Among 11 crystals that contain yttrium, which reaches a mean nearest-neighbour distance of 1.700 Å to within 0.030 Å? Unnamed-code calculations with LDA, one candidate at a time, will tell. For all candidates, the mean atomic mass is known in advance:

```
candidate  structure  mean atomic mass (u)
Y2ScGaN4        R-3m                 43.56
La3YO6            Cm                 60.16
YV2CoH6         Amm2                 25.58
YSc2N3         P-3m1                 36.81
YIr2Si2       I4/mmm                105.90
LaY4P5          R-3m                 64.94
NaYAsBr          R3m                 66.68
Y2GaP3         P-6m2                 56.74
La2YScO6          Cm                 50.77
Y2Ru2O7        Fd-3m                 44.72
YScAl2O6          R3                 28.38
```

The mean atomic mass serves as a guide here, since earlier results for crystals that contain yttrium show that a higher mean atomic mass mostly comes with a larger mean nearest-neighbour distance.

The first candidate is LaY4P5, with a mean nearest-neighbour distance of 2.806 Å. Above the target. Next is YV2CoH6, whose mean atomic mass is lower at 25.58 u, with a result of 1.710 Å. It meets the target 1.700 Å, and the search ends with this crystal.